Picking out one of the crystals of space group Fm-3m by its effective hole mass

Which of these 9 crystals of space group Fm-3m has an effective hole mass of 2.700 mₑ, within 0.030 mₑ? We find out by calculating effective hole mass for one candidate after another with PBE in Quantum ESPRESSO 7.5. Here is the band gap of each candidate, from earlier calculations:

| candidate | band gap (eV) |
|---|---|
| Sr2TiPbO6 | 1.7 |
| Cs2TeCl6 | 2.7 |
| Li3Bi | 0.4 |
| MgMoPb2O6 | 1.7 |
| LiRePb2O6 | 1.4 |
| Ca2TiPbO6 | 2.0 |
| Ba2NbAlO6 | 3.0 |
| Ca2SbPO6 | 2.0 |
| HfTiPb2O6 | 2.5 |

Earlier results for crystals of space group Fm-3m show that those with a larger band gap mostly have a larger effective hole mass. We can use that to guide the choice.

The first candidate is LiRePb2O6, which gives 0.503 mₑ.

Too low. Next is Cs2TeCl6, whose band gap is larger at 2.7 eV, and it gives 2.692 mₑ.

So this is the crystal we were looking for.